We search 13 films that contain silicon for a surface energy of 1.36 J/m², within 0.06 J/m². One candidate is calculated at a time, with PBE in VASP 6.6.1. For each candidate, the mean nearest-neighbour distance is known from earlier calculations. The table shows these values.

| candidate | crystal structure | film | mean nearest-neighbour distance (Å) |
|---|---|---|---|
| Pt2SiGe(010) | Pmc2_1 | 18.3 Å | 2.43 |
| SrZnAlSi2(11-20) | P3m1 | 6.2 Å | 2.56 |
| CuSi2P3(11-20) | P3m1 | 5.6 Å | 2.23 |
| Ta2Si(101) | I4/mcm | 5.9 Å | 2.58 |
| CePtSi2(001) | Cmcm | 8.5 Å | 2.57 |
| CoIrSi4(11-20) | R-3m | 3.9 Å | 2.29 |
| HfSiC2(10-10) | P6_3mc | 14.6 Å | 1.94 |
| TaSi2(0001) | P6_422 | 11.0 Å | 2.59 |
| TiVSi4(001) | P2/c | 8.1 Å | 2.47 |
| ZrSi(100) | Pnma | 3.5 Å | 2.57 |
| PtSi(100) | Pnma | 11.3 Å | 2.41 |
| NbNiSi(110) | half-Heusler | 10.0 Å | 2.40 |
| NiPtSi2(100) | Pmn2_1 | 7.0 Å | 2.32 |

In earlier results for films that contain silicon, the mean nearest-neighbour distance and the surface energy mostly rise together. A larger mean nearest-neighbour distance points to a higher surface energy. This guides the search.

First candidate: NbNiSi(110). Result: 1.76 J/m².

The result is above the target. Next is CoIrSi4(11-20), whose mean nearest-neighbour distance is smaller, at 2.29 Å. It gives 1.40 J/m².

This is the one that was looked for. The search stops after two runs.